Choosing the biaxial strain in the (111) plane for a desired volume per atom in SiSn (zinc blende)

The volume per atom of SiSn (zinc blende) depends on the biaxial strain in the (111) plane, and the task is to find the setting at which it equals 25.92 Å³ within 0.08 Å³. All calculations use PET-MAD-S 1.6+D3(BJ) in UPET 0.3.1. It should be kept in mind that the runs are restricted to the settings -4.5, -3, -1.5 and 0 %.

Starting at -1.5 %, the calculation returns 26.49 Å³. Stretching a crystal usually gives it more volume, as is known from physics. With the current value too high, this fixes the side on which the next setting lies, and -3 % was therefore run. Its result was 25.91 Å³. This result lies close enough to the target, so no further runs are needed.